Among 10 films that contain aluminium, we searched for one with an ionisation energy of 5.7 eV to within 0.1 eV. Each candidate was calculated in turn with rSCAN as implemented in GPAW 26.7.0. Before these calculations, the structures were relaxed with r2SCAN, which is a different method.

Previous calculations give the band gap of all candidates. They are summarised in the table that follows.

| candidate | crystal structure | film | band gap (eV) |
|---|---|---|---|
| AlN(001) | – | 8 Å, Al at the surface | 3.80 |
| AlAs(10-10) | wurtzite | 7.0 Å | 1.93 |
| Al3As2N(110) | – | 12 Å, N at the surface | 0.22 |
| Al3As2P(110) | – | 12 Å, P at the surface | 1.36 |
| InAlN2(001) | – | 8 Å, In at the surface | 0.30 |
| GaAlN2(001) | – | 8 Å, Ga at the surface | 1.28 |
| AlGa3As3P(010) | Cm | 9.9 Å | 1.14 |
| GaAlP2(11-20) | P3m1 | 3.8 Å | 2.39 |
| Al3SbAs2(110) | – | 12 Å, Sb at the surface | 0.72 |
| Al2PN(11-20) | P3m1 | 8.6 Å | 1.53 |

For films that contain aluminium, earlier results indicate that the ionisation energy is mostly higher where the band gap is larger. The choice of candidates follows this trend.

1. The first calculation, for GaAlP2(11-20), gave 6.2 eV.
2. With the result above the target, we turned to AlAs(10-10), whose band gap of 1.93 eV is smaller. It yielded 5.7 eV.

It is therefore the crystal that was looked for. The search required two runs.